For HgTe (zinc blende), we search for the pressure that brings the density to 10.7 g/cm³, within 0.2 g/cm³. Each run uses PBE in the unnamed code. Only the settings -1, 0, 4.2, 9, 18, 30, 45 and 60 GPa are available for a run, and the search stays within them.

At 45 GPa, the first calculation yields 11.4 g/cm³.
So far the value is too high. We know that pressure raises the density. This points to 4.2 GPa as the next setting, and it yields 8.2 g/cm³.
Drawing a straight line through the last two results, we expect the target at about 36.1 GPa. The closest setting we can use is 30 GPa, which yields 10.6 g/cm³.
This lies within the tolerance, so the search stops after three runs.